**Searching crystals of three elements for a wanted formation energy**

Here the search runs over crystals, not settings: 10 crystals of three elements, each calculated in turn with PBE+U in VASP, until one has a formation energy of -0.334 eV/atom within 0.080 eV/atom.

Here is the volume per atom of each candidate, as found in earlier calculations.

| candidate | structure | volume per atom (Å³) |
|---|---|---|
| Gd4AlCo | F-43m | 25.6 |
| VCrO4 | Cmcm | 12.3 |
| Mn2Cd3O5 | P-1 | 12.8 |
| GdCoGe | Pnma | 18.0 |
| Mn4Sn4O13 | F-43m | 11.7 |
| CaGd3Si8 | R32 | 21.0 |
| Fe3OF5 | C2/m | 12.3 |
| Tl2Co2O3 | P4_32_12 | 16.0 |
| Gd2Ni17Si9 | Fmmm | 12.4 |
| PrGdIn | Pnma | 31.1 |

Earlier results for crystals of three elements show that those with a larger volume per atom mostly have a higher formation energy. We use this to guide the choice. The calculation for GdCoGe, the first candidate, gives -0.593 eV/atom. This lies below the target. A crystal with a larger volume per atom comes next, namely CaGd3Si8 (21.0 Å³), and the result is -0.340 eV/atom. This crystal meets the target within the tolerance, and the search ends after two runs.